Calculations with GPAW 26.7.0, using PBEsol+D3, are performed candidate by candidate in order to find which of 12 crystals of two elements has a band gap of 3.9 eV, within 0.2 eV. Structural relaxation had been carried out in advance with r2SCAN.

For each candidate, the mean atomic mass is available beforehand, as shown below.

```
candidate,mean atomic mass (u)
KS (P-62m),35.58
In2O3 (Ia-3),55.53
Al3Cu2 (P-3m1),41.61
SiN (Pnnm),21.05
Cu7Ag (P-6m2),69.09
CdAs2 (I4_122),87.42
SnO2 (P3_221),50.24
CN (Pnnm),13.01
In4Au (Ccce),131.25
BeS (wurtzite),20.54
CuAg (Pmma),85.71
La2O3 (Ia-3),65.16
```

In earlier results for crystals of two elements, the mean atomic masses and band gaps have mostly moved in opposite directions, a higher mean atomic mass usually meaning a smaller band gap. The selection follows this pattern.

Starting with CdAs2, one obtains a band gap of 0.2 eV.

This is too low, so a crystal with a lower mean atomic mass is taken next: CN, whose mean atomic mass is 13.01 u. It gives 3.8 eV.

The target of 3.9 eV is matched to within the tolerance, and the search among the crystals stops here.